Which of 11 crystals of four elements has an effective electron mass of 0.179 mₑ, within 0.020 mₑ? I calculate the effective electron mass candidate by candidate with PBEsol in GPAW 26.7.0 with local orbitals. The geometries had been relaxed with PBE before I ran these calculations. From earlier calculations I already have the minimum direct gap for every candidate:

```
candidate   structure  minimum direct gap (eV)
AlGaInP3         P3m1                      0.9
BeCdSi2P4         I-4                      1.4
KAs4IO6        P6/mmm                      2.7
AlGa6As5P2         Cm                      0.7
SiGeSn2O8        Cmmm                      0.8
TiGe2SnO6         R3m                      1.7
Sc2BeP2S        P-6m2                      1.0
MgHfCu2Te4        I-4                      1.3
Sc2BeP2Se       P-6m2                      1.2
Sc2BeP2Te       P-6m2                      1.3
Ge2CSO             Cc                      1.6
```

Guide for the search: among crystals of four elements, earlier results show that a larger minimum direct gap mostly comes with a larger effective electron mass.

The first candidate is Sc2BeP2S, which gives 0.578 mₑ. Since the result exceeds the target, I choose AlGa6As5P2, with a smaller minimum direct gap of 0.7 eV. It yields 0.046 mₑ. Linear estimate from the last two results: the target at a minimum direct gap near 0.8 eV. The closest remaining candidate is SiGeSn2O8, with 0.8 eV, and it yields 0.188 mₑ. With this crystal the target is met, and I end the search after three runs.